Searching films that contain zinc for a target electron affinity

Among 12 films that contain zinc, we look for one with an electron affinity of 3.94 eV within 0.06 eV. LDA calculations in CP2K 2026.2 handle one candidate after the other. We take the crystal structures from relaxations carried out with PBEsol. Earlier calculations give the band gap of each candidate, listed below.

\begin{tabular}{lrrr}
\hline
candidate & crystal structure & film & band gap (eV) \\
\hline
Zn4CdSe5(11-20) & R3m & 6.1 Å & 1.767 \\
Zn4SeS3(010) & Cm & 7.7 Å & 2.484 \\
ZnGeN2(010) & P2\_1/c & 6.4 Å & 1.610 \\
ZnGeO3(11-20) & R-3 & 5.0 Å & 1.969 \\
MgZnO2(11-20) & P3m1 & 4.9 Å & 2.120 \\
MnZnSe2(11-20) & P3m1 & 6.1 Å & 0.422 \\
ZnCd3Se4(11-20) & P3m1 & 8.4 Å & 1.604 \\
MgZn3O4(11-20) & R3m & 6.5 Å & 1.655 \\
Zn3CdO4(11-20) & P3m1 & 8.2 Å & 0.932 \\
MgZnSe2(11-20) & R3m & 10.2 Å & 2.012 \\
Zn3Cd2SeS4(11-20) & R3m & 4.0 Å & 2.311 \\
Zn2Hg3Te4Se(11-20) & R3m & 8.8 Å & 1.087 \\
\hline
\end{tabular}

Among films that contain zinc, a larger band gap mostly goes with a smaller electron affinity, according to earlier results. The search uses this to pick candidates.

First, we calculate ZnCd3Se4(11-20) and obtain 4.32 eV. Since the value is too high, we move to a larger band gap and calculate MgZnSe2(11-20) (2.012 eV), which yields 3.94 eV. The result falls within the tolerance of the target, so this crystal is the one sought, found after two runs.